For MgZnSe2 (P-4m2), I searched for the biaxial strain in the (001) plane that gives a volume per atom of 24.37 Å³, within 0.02 Å³. The runs used PBEsol in VASP 6.6.1. At the moment the only settings I can compute are 0, +0.75, +1.5 and +2.25 %.

At 0 %, the first result is 24.24 Å³.

Right now the value is too low. Since stretching a crystal usually gives it more volume, I moved to +0.75 %. The value there is 24.37 Å³.

That is within the tolerance, so the search stops here.